Which pressure brings the volume per atom of LaSb (rock salt) to 34.5 Å³, within 0.1 Å³, was established by successive TPSS calculations with VASP. Calculations are available only at 0, 0.5, 1 and 2 GPa, so the search is confined to these settings.

Starting at 0 GPa, the calculation gives 34.8 Å³.

It is known that pressure lowers the volume per atom. As the result so far was too high, the search continued with 1 GPa, yielding 34.2 Å³.

From the last two runs, a linear estimate puts the target at roughly 0.50 GPa. The closest setting that can be used is 0.5 GPa, where the value is 34.5 Å³.

This is close enough to the target of 34.5 Å³, and the search ended after three runs.